The task is to find the pressure at which CdSe (wurtzite) has a band gap of 1.10 eV. A deviation of 0.01 eV is allowed. Each run is a calculation with rSCAN, done in GPAW. The allowed settings are 0, 1, 2 and 4 GPa. We cannot run a calculation at any other setting.

The first run is at 0 GPa. It gives 1.05 eV. Step 2. The value from the first run is too low. That run used an end setting, so all remaining settings lie on one side of it. We take 1 GPa next. The result is 1.09 eV. The result lies within the tolerance. We are done after two runs.